Finding the pressure at which Al (fcc) reaches a target lattice parameter a

For Al (fcc), a lattice parameter a of 3.95 Å is wanted, within 0.01 Å. The pressure that gives it is found from PBEsol calculations in Quantum ESPRESSO 7.5. Available settings: 0, 4, 8, 12 and 16 GPa. No other settings can be run.

A first run at 0 GPa gives 4.01 Å. 8 GPa is chosen next. The reason is that the current value is too high and pressure usually shortens the lattice parameters. The run at 8 GPa gives 3.91 Å. A straight line through the last two results points to about 4.8 GPa. The closest available setting, 4 GPa, gives 3.95 Å. With this, the tolerance is met after three runs. No further runs are made.